### Worked example: which of the crystals that contain niobium has the wanted mean nearest-neighbour distance

There are 12 candidates, all of them crystals that contain niobium. We want one with a mean nearest-neighbour distance of 2.2329 Å, accurate to 0.0400 Å. The calculations use MACE-MPA-0, run in MACE.

Each candidate's mean atomic mass is given below. These values are known before the search begins.

```
candidate    structure  mean atomic mass (u)
TiNbN2            P3m1                    42
Hf2Nb            P-3m1                   150
Zr3Nb2Cr3N8         Pm                    45
NaLiNb2Se6         R32                    69
Zr3NbN4         P4/mmm                    53
Nb2PbAs2O9      I4/mmm                    49
TaNb5            F-43m                   108
Sr2ZrNbS2O4       I4/m                    49
NbSi3C4           P3m1                    28
Ta2Nb        CdI2 type                   152
Nb3CrMoN5         P3m1                    50
TaNbN2              Pc                    75
```

We can use a trend found in earlier results for crystals that contain niobium. In these crystals, the mean nearest-neighbour distance is mostly larger where the mean atomic mass is higher. That guides our choice.

First we take Ta2Nb. Its mean nearest-neighbour distance is 2.9033 Å. That value is too high. A lower mean atomic mass should help, so we try TaNbN2 (75 u). The result is 2.2180 Å. That is close enough to 2.2329 Å. This crystal is our answer.